**Determination of the strain along [100] under uniaxial stress at which Sc2HfO5 (Cmc2_1) attains a specified mean nearest-neighbour distance**

The question considered is which strain along [100] under uniaxial stress brings the mean nearest-neighbour distance of Sc2HfO5 (Cmc2_1) to 2.0259 Å, with a tolerance of 0.0006 Å. It is answered by WC calculations in SIESTA 5.4.2. Results exist for the settings -3.6, -2.4, -1.2 and 0 % only. Intermediate settings were not computed.

The first run, at 0 %, gives 2.0304 Å. As stretching a crystal usually moves its atoms apart, and the value obtained so far was too high, the search continued with -1.2 %. The result was 2.0260 Å. This value lies within the tolerance of the target, and the search stops after two runs.